The question is which of 11 crystals of space group C2/m has a maximum zone-centre phonon frequency without LO shift of 1822 cm⁻¹, within 60 cm⁻¹. The maximum zone-centre phonon frequency without LO shift is calculated for one candidate at a time with optB88-vdW in SIESTA 5.4.2.

For each candidate, the mean nearest-neighbour distance is known from previous calculations and is shown below.

| candidate | mean nearest-neighbour distance (Å) |
|---|---|
| Mg3ZnO4 | 2.1244 |
| InCuCl4 | 2.5603 |
| ZrSeS | 2.6125 |
| CaC2 | 1.7119 |
| LiCuO2 | 1.9264 |
| LiBiCl4 | 2.6356 |
| Li2Au3H6 | 1.7613 |
| BaC2 | 1.8473 |
| PtSnS4 | 2.4701 |
| AgBiCl4 | 2.7518 |
| InCuBr4 | 2.7075 |

In earlier results for crystals of space group C2/m, those with a larger mean nearest-neighbour distance have mostly had a lower maximum zone-centre phonon frequency without LO shift, and this guides the choice here.

1. First up is ZrSeS, with a result of 306 cm⁻¹.
2. Being too low, this calls for a candidate with a mean nearest-neighbour distance that is smaller. Li2Au3H6, at 1.7613 Å, gives 2124 cm⁻¹.
3. A straight line through the last two results puts the target at a mean nearest-neighbour distance of about 1.9027 Å. Of the remaining candidates, LiCuO2 comes closest at 1.9264 Å, and it gives 611 cm⁻¹.
4. The last two results, joined by a straight line, suggest a mean nearest-neighbour distance of about 1.7943 Å. That makes BaC2 the next choice, with 1.8473 Å, and it returns 1819 cm⁻¹.

That matches the target of 1822 cm⁻¹, and the search ends after four runs.